## Screening of crystals of three elements for a prescribed minimum direct gap

The question is which of 11 crystals of three elements has a minimum direct gap equal to 3.4 eV to within 0.2 eV. Candidates are calculated one after another with HSE06@PBE, using GPAW. Atomic positions and cell parameters were taken from a preceding PBEsol relaxation. Known values of mean atomic mass for all candidates:

```
candidate	structure	mean atomic mass (u)
NbGaO4	C2/m	37.77
Na2HF	P4/mmm	16.50
Al2GaN3	I4/mmm	27.62
Na3AgS2	Ibam	40.16
Cd2Sn3O8	C2/m	54.53
SnSiO4	Cmmm	35.13
Zn5HgS6	P3m1	59.99
MgCd2S3	Imm2	57.55
Zn3TeSe2	I-4m2	80.28
MoPbO4	I4_1/a	61.19
NaBeSb	P6_3/mmc	51.25
```

The choice is guided by earlier results for crystals of three elements: in these, the minimum direct gap is mostly smaller where the mean atomic mass is higher.

Run 1, Zn5HgS6: 2.0 eV. Below target. Selecting a lower mean atomic mass: NbGaO4, mean atomic mass 37.77 u, result 5.8 eV. The two most recent results, on a straight line, reach the target at a mean atomic mass of approximately 51.80 u. Calculated next: NaBeSb (51.25 u), with 2.1 eV. Linear estimate: target at mean atomic mass ≈ 46.51 u. Nearest remaining candidate: Na3AgS2, mean atomic mass 40.16 u. Result: 3.7 eV. Outcome: no match. Expected range of mean atomic mass, derived from the results so far and the search rule: 40.16 u to 51.25 u. Untried candidates within this range: none. Closest computed value: 3.7 eV, for Na3AgS2. Runs performed: four runs.